Calculations at the RPBE level in VASP are used here to find, one by one, which of 14 crystals of two elements has a density of 5.27 g/cm³, within 0.20 g/cm³. Each candidate comes with a known mean atomic mass, listed here.

| candidate | structure | mean atomic mass (u) |
|---|---|---|
| SnO2 | rutile | 50.2 |
| ReO3 | ReO3 type | 58.6 |
| ZnO | zinc blende | 40.7 |
| TaSi2 | P6_222 | 79.0 |
| TiC | rock salt | 29.9 |
| HfB2 | P6/mmm | 66.7 |
| Pd3Sn | Cu3Au type | 109.5 |
| HfNb3 | P-6m2 | 114.3 |
| MoB | Cmcm | 53.4 |
| SiO2 | rutile | 20.0 |
| WO2 | rutile | 71.9 |
| Mn3Ir | P6_3/mmc | 89.3 |
| CoRh | P4/mmm | 80.9 |
| NbN | wurtzite | 53.5 |

Earlier results for crystals of two elements show that those with a higher mean atomic mass mostly have a higher density. This guides the choice among the candidates.

A first calculation on Pd3Sn yields 10.78 g/cm³. Since the result is above the target, MoB is chosen next for its lower mean atomic mass of 53.4 u. Its result is 8.41 g/cm³. Too high. Next is TiC, whose mean atomic mass of 29.9 u is lower, with a result of 4.80 g/cm³. From the last two results, a straight line points to a mean atomic mass of about 33.0 u. Closest to that is ZnO, with 40.7 u, which gives 5.26 g/cm³. The search is complete after four runs, since this crystal meets the target.